GdCoAgB2 (I-4m2): volume per atom against pressure

We look for the pressure at which GdCoAgB2 (I-4m2) has a volume per atom of 12.66 Å³. A deviation of up to 0.06 Å³ is accepted. Each run is a PET-OMat-S calculation with UPET. Runs are only possible at 0, 4, 8, 12 and 16 GPa.

At 16 GPa, the first calculation gives 11.89 Å³. So far the result is too low. From physics, pressure lowers the volume per atom. The next setting is chosen on the side this points to. 8 GPa gives 12.40 Å³. A straight line through the last two points hits the target near 3.9 GPa. Running at 4 GPa, the closest setting, gives 12.69 Å³. That is within the tolerance of the target. The search ends here.